For GaP (zinc blende), the share of Ga replaced by Al is sought at which the density comes to 3.7 g/cm³, with a tolerance of 0.1 g/cm³. The runs are PBEsol+D3(BJ) calculations performed in SIESTA. The available runs are restricted to 0, 25, 50, 75 and 100 %, and no intermediate settings can be computed.

The initial run is made at 75 % and yields 2.8 g/cm³.

As the result is too low and its dependence on the setting is not yet known, a second run follows at 100 %, which yields 2.4 g/cm³.

From a linear estimate based on the last two runs, the target lies at about 19 %. The next run is therefore made at 25 %, the nearest available setting, and gives 3.7 g/cm³.

Since this is within the tolerance, the search terminates here, having required three runs.